Target: a volume per atom of 13.8 Å³, within 0.6 Å³, among 11 crystals that contain bismuth. Candidates were calculated one by one with PBEsol in VASP.

For all candidates the mean atomic mass is already available:

| candidate | structure | mean atomic mass (u) |
|---|---|---|
| LiBi | NiAs type | 108.0 |
| AlPb2BiO6 | Fm-3m | 74.6 |
| K2TaBiO6 | P4/mmm | 56.4 |
| MgHgBi | half-Heusler | 144.6 |
| ZnSn5BiAsP2 | Amm2 | 100.5 |
| Bi2TeO6 | R-3 | 71.3 |
| Mn4AlPd2Bi | Cm | 83.6 |
| Si3Bi | Im-3m | 73.3 |
| NaBi | P4/mmm | 116.0 |
| Sr2AlBiO6 | P4/mmm | 50.7 |
| AuBiTe4 | P2/m | 152.7 |

Earlier results for crystals that contain bismuth suggest that the volume per atom is mostly larger where the mean atomic mass is higher, and the search uses this as a guide.

The search starts with NaBi, giving 27.8 Å³. That is too high, so next is a crystal with a lower mean atomic mass: Sr2AlBiO6, at 50.7 u. It gives 12.9 Å³. From the last two runs, a linear estimate points to a mean atomic mass of about 54.6 u. K2TaBiO6, with 56.4 u, is closest among the rest and yields 13.6 Å³. This meets the target of 13.8 Å³, so it is the crystal in question.